## Finding a given maximum zone-centre phonon frequency without LO shift among crystals of two elements

Which of 12 crystals of two elements has a maximum zone-centre phonon frequency without LO shift of 724.1 cm⁻¹, within 10.0 cm⁻¹? The maximum zone-centre phonon frequency without LO shift is calculated with PBE+D3(BJ)-ATM in the unnamed code, one candidate at a time. The table lists the mean nearest-neighbour distance of each candidate from earlier calculations.

```
candidate          mean nearest-neighbour distance (Å)
GaN (zinc blende)                               1.9581
As2O3 (P-3m1)                                   2.1380
TiN (rock salt)                                 2.1072
AlAu2 (I4/mmm)                                  2.7283
AlN (zinc blende)                               1.8946
La2O3 (P-3m1)                                   2.4319
TiO2 (P4_2/mnm)                                 1.9522
Sb2O3 (P-3m1)                                   2.2732
AlN (wurtzite)                                  1.8907
AlN (P6_3/mmc)                                  1.9025
GaN (wurtzite)                                  1.9559
GeO2 (rutile)                                   1.8948
```

Among crystals of two elements, those with a larger mean nearest-neighbour distance mostly have a lower maximum zone-centre phonon frequency without LO shift. We use this trend to choose the next candidate.

The first candidate is Sb2O3. Its maximum zone-centre phonon frequency without LO shift comes out at 434.7 cm⁻¹. Below target. We move to a smaller mean nearest-neighbour distance and calculate AlN (zinc blende), at 1.8946 Å. This gives 652.5 cm⁻¹. This is too low. The next candidate should have a smaller mean nearest-neighbour distance. AlN (wurtzite), at 1.8907 Å, gives 720.0 cm⁻¹. This crystal meets the target. No further candidates are needed.